Lattice parameter a of ZrHfSi2O8 (Amm2) as a function of pressure

Search for the pressure that brings the lattice parameter a of ZrHfSi2O8 (Amm2) to 3.580 Å, within 0.008 Å. The values are calculated with PBE+D3(BJ) in VASP. The calculations can be done at 0, 1.5, 3 and 6 GPa and at no other setting.

Start at 0 GPa. Result: 3.629 Å. Because pressure usually shortens the lattice parameters and the current value is too high, the next setting to try is 3 GPa. This yields 3.596 Å. The value moved toward the target but did not reach it. A run further on, at 6 GPa, gives 3.557 Å. No setting meets the tolerance. 3 GPa and 6 GPa are neighbouring settings. The target 3.580 Å lies between their results, but neither result is close enough. The closer one is 3 GPa, with 3.596 Å. A straight line between the two results reaches the target at about 4.2 GPa.